Using r2SCAN in the unnamed code, we searched for the pressure at which ThBi2 (P4/nmm) has a lattice parameter a of 4.5067 Å, within 0.0030 Å. Only 0, 1, 2 and 4 GPa are available as settings for the runs.

Starting at 0 GPa, we obtain 4.5423 Å.

It is known that pressure usually shortens the lattice parameters. The result so far was too high, so the next setting was 2 GPa. This gave 4.5074 Å. The search stops here, since the result matches 4.5067 Å within the tolerance.